**ZrHfN2 (P-6m2): biaxial strain in the (0001) plane needed for a chosen volume per atom**

Goal: find the biaxial strain in the (0001) plane at which the volume per atom of ZrHfN2 (P-6m2) reaches 11.31 Å³, within 0.03 Å³. Calculations with PET-MAD-S 1.6 in UPET 0.3.1 answer this. The settings open to us are limited to -3.6, -2.4, -1.2 and 0 %.

Starting at -3.6 %: 11.09 Å³. Stretching a crystal usually gives it more volume. With the current value too low, that points to -1.2 %, which gives 11.54 Å³. A straight line through the last two runs reaches the target at about -2.4 %. The nearest available setting is -2.4 %, which gives 11.31 Å³. Target reached within the tolerance after three runs, so no further runs are needed.